This section locates, by PBEsol calculations in VASP, the strain along [001] under uniaxial stress for which the lattice thermal conductivity at 300 K of SnO2 (rutile) equals 37.8 W/(m K) within 0.1 W/(m K). Calculations are available only at -1, -0.5, 0, +0.5 and +1 %.

The calculation at +1 %, the starting point, gives 37.0 W/(m K). Starting from an extreme setting, the first run fell short of the target. With one side of the range excluded, +0.5 % was chosen next and gave 37.8 W/(m K). This result lies within the tolerance, which ends the search after two runs.